### Finding a target formation energy within crystals of space group I-4

Goal: a formation energy of -0.4230 eV/atom, with a tolerance of 0.0800 eV/atom. Candidates: 10 crystals of space group I-4. Method: PBEsol in Quantum ESPRESSO, one crystal per run. For each candidate, earlier calculations have already given the volume per atom:

```
candidate   volume per atom (Å³)
LiIn2AgS4                   23.1
ZrSiGePbO8                  10.5
Mg2SiSnSb4                  32.1
MgZnSiGeP4                  20.2
AlCuHg2Se4                  24.8
VAg4O4                      14.3
BaZrHfPbO6                  14.2
SnSiO4                      17.7
ZnIn2S4                     23.3
In2HgSe4                    28.1
```

In earlier results on crystals of space group I-4, volumes per atom and formation energies mostly rise together: a larger volume per atom, a higher formation energy. That guides the choice.

The first candidate is SnSiO4. Its formation energy comes out as -2.0993 eV/atom. Too low. A crystal with a larger volume per atom comes next: In2HgSe4, at 28.1 Å³. It gives -0.4338 eV/atom. With this result, the crystal sought is identified.